Which of 10 crystals of space group R-3m has a density of 15.2 g/cm³, within 0.4 g/cm³? To answer this, the candidates are calculated one at a time with HSEsol in the unnamed plane-wave code. The following table gives the mean atomic mass of every candidate. This property is known in advance.

```
candidate  mean atomic mass (u)
Hf2C                     123.00
Zr2C                      64.82
Au3Pt2                   196.21
SrNiF6                    32.54
HfZn3Ga3                  83.40
InAgO2                    63.67
SrNiBr6                   78.22
HfZn3Al3                  65.08
Ta2C                     124.64
SrNiCl6                   44.88
```

For crystals of space group R-3m, a higher mean atomic mass mostly goes with a higher density. The search uses this as a guide.

SrNiF6 is the first candidate. Its density is 4.6 g/cm³.

This lies below the target. A crystal with a higher mean atomic mass is tried next: Ta2C, at 124.64 u. The result is 15.2 g/cm³.

So this crystal meets the target of 15.2 g/cm³. The search stops.